**Looking through crystals of space group Fm-3m for the right shear modulus**

Which of the 9 crystals of space group Fm-3m has a shear modulus of 96.8 GPa, give or take 4.0 GPa? I checked one candidate at a time with PET-OMAD-S calculations in UPET 0.3.1.

I have listed the mean nearest-neighbour distance for every candidate below, as known from earlier calculations.

| candidate | mean nearest-neighbour distance (Å) |
|---|---|
| ZrHf6InN8 | 2.2577 |
| Cs2AgAsBr6 | 2.8965 |
| Rb2SnI6 | 3.1263 |
| Ba2YBiO6 | 2.2892 |
| AgW2O6 | 2.0137 |
| WMo3 | 2.7162 |
| Mg2FeH6 | 1.7047 |
| Sr6ZrO8 | 2.3382 |
| Sc6In2CN | 2.4099 |

Among crystals of space group Fm-3m, a larger mean nearest-neighbour distance has mostly gone with a lower shear modulus in earlier results. That steered which candidate I picked next.

I started with Cs2AgAsBr6, which gave 10.1 GPa. That is too low, so the next candidate needed a smaller mean nearest-neighbour distance: AgW2O6, with 2.0137 Å. It gave 104.3 GPa. To bring the value down, I chose ZrHf6InN8, with a larger mean nearest-neighbour distance of 2.2577 Å, and it gave 141.2 GPa. The result for ZrHf6InN8 moved away from the target, against the rule of thumb, so the mean nearest-neighbour distance is clearly not all that counts. Since the result was too high, I moved to a crystal with a larger mean nearest-neighbour distance, WMo3 (2.7162 Å), and got 99.3 GPa. That matches the target of 96.8 GPa, so the search among the crystals ended here after four runs.